# Finding the biaxial strain in the (10-10) plane that gives LaYAl2O6 (R32) a target volume per atom

For LaYAl2O6 (R32), find the biaxial strain in the (10-10) plane that gives a volume per atom of 10.547 Å³, to within 0.020 Å³. You compute each setting with r2SCAN in the unnamed plane-wave code. For this task, you pick your runs from -0.75, 0, +0.75 and +1.5 % and from nothing else.

Run one uses -0.75 % and returns 10.416 Å³. The current value is too low. From physics we know that stretching a crystal usually gives it more volume, so +0.75 % is the sensible next choice. It yields 10.656 Å³.

A linear estimate from the last two runs points to about +0.07 %. You take the closest setting, 0 %, and get 10.546 Å³. The value is within the tolerance, and the search ends after three runs.